The question here is at which strain along a shortest lattice vector under uniaxial stress the minimum direct gap of Ge2TeSe (single layer) reaches 1.17 eV, within 0.01 eV. We'll answer it with evGW0@r2SCAN calculations in VASP. For the structures, we started from ones relaxed with PBEsol. The runs are limited to -1.5, 0, +1.5 and +3 %, with nothing in between.

Our first run is at -1.5 %, and it comes out at 1.11 eV. Too low on the first try, and that was at the end of the range, so there is nothing further in that direction. We go to 0 %, which comes out at 1.13 eV. A straight line through the last two runs hits the target at about +3.0 %. The nearest setting we can use is +3 %, which gives 1.22 eV. A linear estimate based on the last two runs says about +1.3 %. The nearest setting we have is +1.5 %, giving 1.17 eV. So we're within the tolerance, and that ends the search.